## A search among crystals of two elements for a chosen shear modulus

I sought, among 13 crystals of two elements, a crystal with a shear modulus of 52.83 GPa within 3.00 GPa. The shear modulus was computed with PBE in the unnamed plane-wave code, one candidate at a time.

The table below gives the mean nearest-neighbour distance for each candidate, as obtained in earlier calculations.

| candidate | structure | mean nearest-neighbour distance (Å) |
|---|---|---|
| ScAg | CsCl type | 2.977 |
| MnTe2 | Fd-3m | 2.691 |
| NiSi | Pmmn | 2.354 |
| YP | rock salt | 2.835 |
| Ba3Sr | Fm-3m | 4.293 |
| SnO2 | fluorite | 2.227 |
| ZrBe5 | P6/mmm | 2.250 |
| PdSe2 | Pa-3 | 2.499 |
| ZnTe | wurtzite | 2.675 |
| Fe4N | Pm-3m | 2.050 |
| MoPb2 | P6_222 | 2.991 |
| V2Mo | cubic Laves | 2.620 |
| FeCo3 | Cu3Au type | 2.507 |

My choice is guided by earlier results for crystals of two elements, in which those with a larger mean nearest-neighbour distance mostly show a lower shear modulus. The search starts with MoPb2. Its shear modulus is 37.46 GPa. As the value is too low, I went on to MnTe2, whose mean nearest-neighbour distance of 2.691 Å is smaller. The calculation gives 12.62 GPa. The result for MnTe2 moved away from the target, contrary to the rule of thumb, so the mean nearest-neighbour distance is evidently not all that matters. I continue the search nonetheless. Since the value falls short of the target, the next candidate should have a smaller mean nearest-neighbour distance. I chose Fe4N (2.050 Å) and obtained 50.82 GPa. The search is over: this is the crystal that meets the target of 52.83 GPa.